### Minimum direct gap of YGa3O6 (R3) as a function of biaxial strain in the (0001) plane

The runs below seek the biaxial strain in the (0001) plane at which YGa3O6 (R3) has a minimum direct gap of 4.66 eV, within 0.02 eV. All of them were carried out with HSE06@PBE in GPAW. The calculations start from crystal structures that had previously been relaxed with PBE. The settings available for runs are -3, -2, -1 and 0 %, and each run uses exactly one of them.

A first calculation at 0 % returns 4.34 eV.

The search began at one end of the settings, where the result turned out too low. Only one direction was left open after that, and the following run, at −2 %, gave 4.62 eV.

Since the last change helped but did not go far enough, the next calculation is placed at −3 %, beyond the previous setting. It gives 4.67 eV.

As this lies within the tolerance of the target, the search ended at this point.